### Effect of biaxial strain in the (0001) plane on the density of GeSb4Te7 (P-3m1)

The question is which biaxial strain in the (0001) plane brings the density of GeSb4Te7 (P-3m1) to 6.08 g/cm³, within 0.01 g/cm³. It is answered with rVV10 in VASP 6.6.1. Values are available at -2.4, -1.6, -0.8 and 0 %. Other settings have no entries.

At 0 %, the first run gives 6.03 g/cm³.

The current value is too low. The next setting is -1.6 %, because stretching a crystal usually lowers its density. The result is 6.12 g/cm³.

Drawing a straight line through the last two results puts the target near -0.89 %. The closest setting we can use is -0.8 %. The result is 6.08 g/cm³.

This matches the target of 6.08 g/cm³ within the tolerance. The search stops after three runs.